**Crystals that contain tin: screening by maximum zone-centre phonon frequency without LO shift**

The question here is which of the 11 crystals that contain tin comes to a maximum zone-centre phonon frequency without LO shift of 192 cm⁻¹, to within 20 cm⁻¹. Calculations are done one candidate at a time, with MACE-MPA-0 in MACE 0.3.16. The candidates and their mean nearest-neighbour distances, as obtained in earlier calculations, are as follows:

| candidate | mean nearest-neighbour distance (Å) |
|---|---|
| InAu2Sn2Sb (P-4m2) | 2.9339 |
| MnAu2SnS4 (I-42m) | 2.4198 |
| Ni3Ag3Sn2 (Pmm2) | 2.7545 |
| GeSn2N4 (Pm) | 1.9458 |
| KLaSn2O6 (I-42m) | 2.1866 |
| SrCaZrSnO6 (P4/mmm) | 2.2288 |
| NiCu3Ag2Sn2 (R3m) | 2.6518 |
| Hf2GeSnO8 (Cmm2) | 1.9937 |
| Si7Ge8Sn (Cm) | 2.4226 |
| ScTaSn2O6 (P4/mmm) | 2.1532 |
| NiCu2Ag3Sn2 (Pmm2) | 2.7301 |

Earlier work on crystals that contain tin suggests that their mean nearest-neighbour distances and maximum zone-centre phonon frequencies without LO shift mostly move in opposite directions, a larger mean nearest-neighbour distance going with a lower maximum zone-centre phonon frequency without LO shift. That guided the selection here.

The search begins with InAu2Sn2Sb, whose maximum zone-centre phonon frequency without LO shift comes out at 128 cm⁻¹. Too low. Moving to a smaller mean nearest-neighbour distance, the search takes NiCu2Ag3Sn2, at 2.7301 Å, which returns 170 cm⁻¹. Draw a straight line through the last two results. It reaches the target near a mean nearest-neighbour distance of 2.6233 Å. The closest remaining candidate is NiCu3Ag2Sn2 (2.6518 Å), and it gives 181 cm⁻¹. This crystal meets the target within the tolerance, and the search finished after three runs.